The biaxial strain in the (0001) plane at which ZrTaW4N6 (P3m1) reaches the wanted mean nearest-neighbour distance

Our aim was to tune the biaxial strain in the (0001) plane until the mean nearest-neighbour distance of ZrTaW4N6 (P3m1) came within 0.0007 Å of 2.1578 Å. All runs were done in GPAW with PBEsol. The runs were limited to 0, +0.5, +1 and +1.5 %, so no other settings were available to us.

We started at 0 % and got 2.1556 Å.

Since stretching a crystal usually moves its atoms apart and our value was too low, it made sense to try +1 % next. That run gave 2.1626 Å.

Drawing a straight line through the last two results puts the target near +0.31 %, so we ran the closest available setting, +0.5 %, and got 2.1591 Å.

So the search ends without a match. The results for the neighbouring settings 0 % and +0.5 % bracket 2.1578 Å, but both are outside the tolerance. We report +0.5 %, which is closest with 2.1591 Å. A straight-line estimate between the two gives about +0.31 %.